Gd2C (R-3m): finding the strain along [0001] under uniaxial stress that gives the wanted Fermi velocity

We calculate the Fermi velocity of Gd2C (R-3m) with PBEsol in the unnamed code at several values of the strain along [0001] under uniaxial stress, and stop when it reaches 2.963 ×10⁵ m/s within 0.007 ×10⁵ m/s. At present the workflow accepts just the settings -3, -2, -1 and 0 %.

We start at -1 % and get 2.877 ×10⁵ m/s. This is too low, and one run does not show which way to go, so we make a second run at -2 %. It gives 2.921 ×10⁵ m/s. A straight line through the last two runs reaches the target at about -3.0 %. The nearest available setting is -3 %, and it gives 2.962 ×10⁵ m/s. The result matches 2.963 ×10⁵ m/s within the tolerance, and the search stops after three runs.